Question: which of 8 crystals of the Cu3Au type that contain aluminium has a volume per atom of 16.78 Å³, within 0.20 Å³? The volume per atom is calculated one candidate at a time with WC in Quantum ESPRESSO.

Known mean atomic mass of each candidate:

\begin{tabular}{lr}
\hline
candidate & mean atomic mass (u) \\
\hline
Al3Ag & 47.20 \\
Al3Rh & 45.96 \\
ZrAl3 & 43.04 \\
Al3Cu & 36.12 \\
ScAl3 & 31.48 \\
AlNi3 & 50.77 \\
AlPd3 & 86.56 \\
AlFe3 & 48.63 \\
\hline
\end{tabular}

In earlier results for crystals of the Cu3Au type that contain aluminium, mean atomic mass and volume per atom mostly move in opposite directions: a higher mean atomic mass goes with a smaller volume per atom. The next candidate is chosen on that basis. AlPd3 is calculated first and gives 14.39 Å³. Too low. AlFe3, whose mean atomic mass is 48.63 u, is lower in mean atomic mass and gives 11.71 Å³. The rule of thumb fails for AlFe3: its result moved away from the target. So mean atomic mass is not the only factor. The search goes on. To bring the value up, ScAl3 is chosen for its lower mean atomic mass (31.48 u). Result: 16.87 Å³. This crystal meets the target within the tolerance. The search stops here.